## A target density of states near the Fermi level among crystals of space group C2/m that contain rhodium

There are 9 candidates, all crystals of space group C2/m that contain rhodium. The goal is a density of states near the Fermi level of 1.413 states/eV per atom, with a tolerance of 0.030 states/eV per atom. Calculations use PBE in VASP, one crystal at a time. All crystal structures come from an earlier relaxation with PBEsol.

Below, each candidate appears with its known mean atomic mass.

| candidate | mean atomic mass (u) |
|---|---|
| Rh5Ru | 102.60 |
| CoAu2Rh | 138.95 |
| CoNi2Rh | 69.81 |
| CoPt2Rh | 138.00 |
| Al2CoRh | 53.95 |
| CoPd2Rh | 93.67 |
| CoRhIr2 | 136.57 |
| Al2PtRh | 87.99 |
| Al2NiRh | 53.89 |

Earlier results for crystals of space group C2/m that contain rhodium show a trend. Those with a higher mean atomic mass mostly have a higher density of states near the Fermi level. This guides the choice.

First up: Al2CoRh, with a calculated density of states near the Fermi level of 0.748 states/eV per atom. The result falls short of the target. So the search moves to a higher mean atomic mass, picking CoPt2Rh (138.00 u). The result is 1.394 states/eV per atom. The result matches 1.413 states/eV per atom. This crystal is the answer.